Here we have 9 crystals of space group Pmmm, and we look for one with a Fermi velocity of 3.563 ×10⁵ m/s, within 0.060 ×10⁵ m/s. The Fermi velocity is calculated for one candidate at a time with TPSS in VASP.

Earlier calculations give us the volume per atom of every candidate, listed here:

\begin{tabular}{lr}
\hline
candidate & volume per atom (Å³) \\
\hline
TaCoNiIr & 13.0 \\
MnNiPdPt & 13.6 \\
TiAl2Mo & 15.4 \\
TiAl2W & 15.5 \\
CoNiIrMo & 12.6 \\
CoNiIrW & 12.6 \\
TiCoNiIr & 12.5 \\
NbCoNiIr & 13.1 \\
TiNbAl2 & 16.3 \\
\hline
\end{tabular}

For crystals of space group Pmmm, a larger volume per atom mostly goes with a higher Fermi velocity, as earlier results show. That helps us decide which candidate to try.

For TiNbAl2, the first one we try, the Fermi velocity is 3.972 ×10⁵ m/s. That is too high, so next we try a crystal with a smaller volume per atom: TiAl2Mo, whose volume per atom is 15.4 Å³. It gives 4.056 ×10⁵ m/s. This time the rule of thumb did not work: the result for TiAl2Mo moved away from the target. Other things besides the volume per atom matter, and the search goes on. Since the result is too high, the next candidate should have a smaller volume per atom. We take MnNiPdPt (13.6 Å³) and get 3.564 ×10⁵ m/s. So this is the crystal we were looking for, and the search stops here after three runs.